For Ba2TlPCl2 (P-6m2), the aim is a minimum direct gap of 0.643 eV, within 0.020 eV, and the quantity to be varied is the biaxial strain in the (0001) plane. The calculations were carried out at the PBEsol level in VASP 6.6.1. Calculations are, however, available only at 0, +1.5, +3 and +4.5 %, so the answer must be drawn from these settings alone.

Starting at 0 %, one obtains 0.678 eV. +3 % is taken next, because the first run, made at the outermost setting, returned a value that was too high and so left only one direction open. The value at +3 % is 0.504 eV. Since 0 % and +3 % bracket the target, +1.5 %, lying between them, is tried next and yields 0.591 eV. Although the target of 0.643 eV is bracketed by the results for 0 % and +1.5 %, two neighbouring settings, it is not matched within the tolerance by either. The best available is 0 %, at 0.678 eV. A linear estimate places the target at about +0.6 %.